**Worked example: which pressure yields the wanted lattice parameter c for CdSnO2 (P4mm)**

The lattice parameter c of CdSnO2 (P4mm) depends on the pressure. We look for the pressure at which it equals 4.034 Å, within 0.010 Å. All runs use PET-OMat-S+D3(BJ) in UPET. Runs are possible only at the settings 0, 1.5, 3 and 4.5 GPa.

A first calculation at 0 GPa yields 4.270 Å. The value so far is too high. We know that pressure usually shortens the lattice parameters. This tells us which side to search. The next setting is 1.5 GPa, and it gives 4.189 Å. The linear estimate is 4.4 GPa. Of the available settings, 4.5 GPa is nearest. It yields 4.032 Å. That is close enough to 4.034 Å. No further run is needed.